### Reaching a target density in Y6AlPbC2 (P4/mmm) by adjusting the biaxial strain in the (001) plane

Which biaxial strain in the (001) plane gives Y6AlPbC2 (P4/mmm) a density of 6.081 g/cm³, within 0.010 g/cm³? Calculations with WC, carried out in GPAW 26.7.0, settle this. No settings other than -3, -2, -1 and 0 % can be run.

Starting at -2 %, the calculation returns 5.982 g/cm³.

So far the value is too low. The relevant fact is that stretching a crystal usually lowers its density. Accordingly, -3 % is tried next. Its result is 6.082 g/cm³. This meets the target of 6.081 g/cm³ within the tolerance. Two runs were needed in total.